We want to find the biaxial strain in the (0001) plane at which SrHfCO (R3m) has a minimum direct gap of 0.93 eV, allowing a tolerance of 0.01 eV. The calculations use r2SCAN+rVV10 in VASP. The geometries were taken from an earlier relaxation with PBE. The available settings for this search are -2.4, -1.6, -0.8 and 0 %, so the answer has to be taken from these alone.

We begin at 0 %, which yields 1.21 eV. Since the value from the first run is too high and that run already used the end of the range, every remaining candidate lies on one side. The next candidate, -1.6 %, gives 1.03 eV. Based on a linear estimate through the last two runs, the target should lie at about -2.49 %. At -2.4 %, the nearest available setting, the result is 0.93 eV. This lies within the tolerance, which completes the search.